**The lattice parameter a of Ti2NbVO8 (Cmm2) as a function of pressure**

The goal is a lattice parameter a of 6.502 Å for Ti2NbVO8 (Cmm2), within 0.005 Å. We vary the pressure and calculate with PBEsol in Quantum ESPRESSO 7.5. Calculations are available only at 0, 3, 6 and 12 GPa.

Run one uses 0 GPa and gives 6.529 Å.

The current result is too high. It is known that pressure usually shortens the lattice parameters. The search therefore moves to 6 GPa, which gives 6.472 Å.

A straight line through the last two points meets the target near 2.8 GPa. We take 3 GPa, the nearest setting, which gives 6.499 Å.

The result lies within the tolerance. The search ends after three runs.